Finding a wanted maximum zone-centre phonon frequency without LO shift among crystals that contain indium

Using MACE-MPA-0 in MACE, I calculate the maximum zone-centre phonon frequency without LO shift of one candidate at a time until one of 11 crystals that contain indium reaches 304.7 cm⁻¹, within 10.0 cm⁻¹.

The following table lists the bulk modulus for every candidate, as known from earlier calculations.

<table>
<tr><th>candidate</th><th>structure</th><th>bulk modulus (GPa)</th></tr>
<tr><td>AlIn5PN5</td><td>P3m1</td><td>109</td></tr>
<tr><td>Mn3In2Ru3C2</td><td>P4mm</td><td>172</td></tr>
<tr><td>In3BiAsP</td><td>Imm2</td><td>49</td></tr>
<tr><td>Al2GaInS6</td><td>Cm</td><td>65</td></tr>
<tr><td>Al2Ga2InSb5</td><td>Imm2</td><td>49</td></tr>
<tr><td>InCuIr4O8</td><td>F-43m</td><td>133</td></tr>
<tr><td>Al3In3P4N2</td><td>P3m1</td><td>84</td></tr>
<tr><td>Sc2GaInN4</td><td>I4/mmm</td><td>184</td></tr>
<tr><td>AlGaIn4As6</td><td>Cm</td><td>56</td></tr>
<tr><td>Li4GaIn2Bi</td><td>R-3m</td><td>28</td></tr>
<tr><td>In3AsP2</td><td>P3m1</td><td>63</td></tr>
</table>

Earlier results for crystals that contain indium show that those with a higher bulk modulus mostly have a higher maximum zone-centre phonon frequency without LO shift. I use this to guide my choice. First I calculate In3BiAsP, which gives 272.1 cm⁻¹. That is too low, so I turn to a crystal with a higher bulk modulus: In3AsP2, whose bulk modulus is 63 GPa. It gives 321.8 cm⁻¹. From the last two results, a straight line suggests a bulk modulus near 58 GPa. I take AlGaIn4As6, the nearest of those left at 56 GPa, and obtain 314.0 cm⁻¹. With this crystal I have found the one with 304.7 cm⁻¹, after three runs in all.